The aim of this search is the biaxial strain in the (001) plane that brings the mean nearest-neighbour distance of MoSnO4 (Cmmm) to 2.0529 Å within 0.0005 Å. All runs use PBE in VASP. I can only run calculations at the following settings: 0, +0.5, +1 and +1.5 %.

At 0 % I get 2.0484 Å.

The value so far was too low. Since stretching a crystal usually moves its atoms apart, I moved to +0.5 %, on the side this points to, and obtained 2.0528 Å. The run at +0.5 % gives 2.0528 Å, which meets the target. I needed two runs.